**Finding a wanted minimum direct gap among crystals that contain lithium**

Among 13 crystals that contain lithium, we look for a minimum direct gap of 1.26 eV, with a tolerance of 0.20 eV. The minimum direct gap is calculated with MS2 in GPAW 26.7.0, one crystal after another. All calculations start from structures relaxed with PBEsol.

The known mean atomic mass of each candidate is given in the following table.

| candidate | structure | mean atomic mass (u) |
|---|---|---|
| Li3Al2GaO6 | C2/m | 20.04 |
| NaLiCu2Se2 | P4mm | 52.49 |
| LiSbF6 | R-3 | 30.34 |
| LiAlF4 | Cmmm | 18.32 |
| LiScS2 | R-3m | 29.00 |
| LiTaF3 | R-3 | 48.98 |
| LiBeAs | P4/nmm | 30.29 |
| Li2HgGeO4 | C222_1 | 43.89 |
| NaLiHgTe2 | P-4m2 | 97.14 |
| Li3Bi | Fm-3m | 57.45 |
| CsLiMoO4 | F-43m | 42.83 |
| Li2BrCl | P3m1 | 32.31 |
| LiAgCl2 | P4/mmm | 46.43 |

For crystals that contain lithium, earlier results suggest that as the mean atomic mass rises, the minimum direct gap tends to fall. That helps in choosing which candidate to try.

The search begins with LiScS2. Its calculated minimum direct gap is 2.95 eV.

We need a lower value, so we choose CsLiMoO4 with its higher mean atomic mass of 42.83 u. It gives 4.85 eV.

The result for CsLiMoO4 moved away from the target, against the rule of thumb. So the mean atomic mass is not all that counts. We continue the search. We need a lower value, so we choose Li3Bi with its higher mean atomic mass of 57.45 u. It gives 1.18 eV.

So this is the crystal that matches the target of 1.26 eV, and the search ends.